For Cu (hcp), the question is which pressure yields a lattice parameter c of 4.1104 Å, within 0.0030 Å. The answer is sought through PBEsol calculations performed with GPAW. Only the settings 0, 3, 6 and 9 GPa are accessible to the calculations.

A first calculation is made at 0 GPa, with the result 4.1349 Å. At this stage the result is too high. It is known that pressure usually shortens the lattice parameters. The search therefore moves to 6 GPa, where the value is 4.0885 Å. From the last two runs, a linear estimate puts the target at approximately 3.2 GPa. The nearest setting that can be used is 3 GPa, which gives 4.1105 Å. This meets the target within the tolerance. The search concludes after three runs.